We ask at which biaxial strain in the (10-10) plane the density of ZnO (wurtzite) reaches 5.838 g/cm³ within 0.008 g/cm³, and answer this with PBEsol calculations in the unnamed code. We compute this quantity only at -3, -2, -1 and 0 %.

We start at -3 % and obtain 5.891 g/cm³. The value so far is too high. Since stretching a crystal usually lowers its density, the next run uses -1 %, which gives 5.786 g/cm³. A straight line through the last two runs reaches the target at about -2.0 %. The nearest available setting, -2 %, gives 5.837 g/cm³. This result lies within the tolerance, and the search ends.